For AlAs (rock salt), which share of As replaced by P gives a volume per atom of 18.08 Å³? A result within 0.10 Å³ counts. We find out with PBEsol in VASP 6.6.1. Only a fixed set of settings can be run: 0, 25, 50, 75 and 100 %.

Our first setting is 100 %. It gives 15.95 Å³. Since the first setting was at the end of the list and gave a value that is too low, the remaining settings all lie on one side. We take 75 %. The result is 16.49 Å³. From the last two runs, a linear estimate puts the target at about 1 %. We take 0 %, the closest available. It gives 18.13 Å³. Good, that is within the tolerance. No more runs are needed.